**Sn (diamond): lattice parameter a controlled by share of Sn replaced by C**

The lattice parameter a of Sn (diamond) is to be brought to 5.183 Å, within 0.200 Å, by varying the share of Sn replaced by C. Each run is an r2SCAN calculation in VASP. The accessible settings are limited to 0, 12.5, 50, 87.5 and 100 %.

A first run at 12.5 % yields 6.196 Å. The result exceeds the target. A second run, at 87.5 %, shows the direction and gives 4.016 Å. Drawing a straight line through the last two results puts the target near 47 %. The run at 50 %, the nearest setting, gives 5.051 Å. That is within the tolerance. The search stops here, after three runs.